For AlP (zinc blende), we look for the biaxial strain in the (110) plane at which the mean nearest-neighbour distance equals 2.3388 Å within a tolerance of 0.0020 Å. The answer is found by running PBE calculations in VASP at several settings. Runs can be carried out at -3, -2, -1 and 0 % and at no other settings.

The initial run is made at 0 % and gives 2.3840 Å. The result up to here was too high. Given that stretching a crystal usually moves its atoms apart, the appropriate next setting was −2 %, and it gave 2.3530 Å.

According to a linear estimate based on the last two runs, the target is reached at about −2.9 %. The nearest available setting is −3 %, where the result is 2.3391 Å. The result falls within the tolerance around the target 2.3388 Å, which ended the search after three runs.

Each run mentioned in this section appears in the table below, arranged in the order of execution.

```
strain (%)  mean nearest-neighbour distance (Å)
0                                        2.3840
−2                                       2.3530
−3                                       2.3391
```